This search looks for the strain along [010] under uniaxial stress that gives Ba3ZrTi2O9 (Pmm2) a mean nearest-neighbour distance of 2.1342 Å, with a tolerance of 0.0005 Å. All runs use PET-OMat-S in UPET. Runs are available only at -2.4, -1.6, -0.8 and 0 %.

The first run, at 0 %, gives 2.1359 Å. It is known that stretching a crystal usually moves its atoms apart. The value so far being too high, -0.8 % was chosen next and gave 2.1332 Å. No available setting meets the target of 2.1342 Å. The results for the neighbouring settings -0.8 % and 0 % bracket it, but both lie outside the tolerance. -0.8 % comes closest, at 2.1332 Å. A straight line between the two results crosses the target near -0.50 %.